Task: find which of 11 crystals of three elements has a mean nearest-neighbour distance of 2.0615 Å, within 0.0400 Å. Mean nearest-neighbour distance calculated one candidate at a time with PBE in VASP.

Known mean atomic mass for all candidates:

<table>
<tr><th>candidate</th><th>structure</th><th>mean atomic mass (u)</th></tr>
<tr><td>CsTlI3</td><td>cubic perovskite</td><td>143.6</td></tr>
<tr><td>CsS2O6</td><td>R-3m</td><td>32.6</td></tr>
<tr><td>In4CoAu</td><td>R-3m</td><td>119.2</td></tr>
<tr><td>SiCO4</td><td>F222</td><td>17.3</td></tr>
<tr><td>BaHfS3</td><td>cubic perovskite</td><td>82.4</td></tr>
<tr><td>Al4SbAs3</td><td>R3m</td><td>56.8</td></tr>
<tr><td>ZrWO4</td><td>I-4m2</td><td>56.5</td></tr>
<tr><td>Ti3Si3N8</td><td>P-6</td><td>24.3</td></tr>
<tr><td>Zn4Se3S</td><td>Cm</td><td>66.3</td></tr>
<tr><td>TaNb2W2</td><td>I4/mmm</td><td>146.9</td></tr>
<tr><td>LaIr2Si2</td><td>I4/mmm</td><td>115.9</td></tr>
</table>

The choice of candidates relies on earlier results for crystals of three elements, in which a higher mean atomic mass has mostly come with a larger mean nearest-neighbour distance.

1. Ti3Si3N8 first. Result 1.7991 Å.
2. This is too low, so the next candidate has a higher mean atomic mass: ZrWO4, with 56.5 u. It gives 2.0343 Å.

Accepted as the crystal looked for. Total: two runs.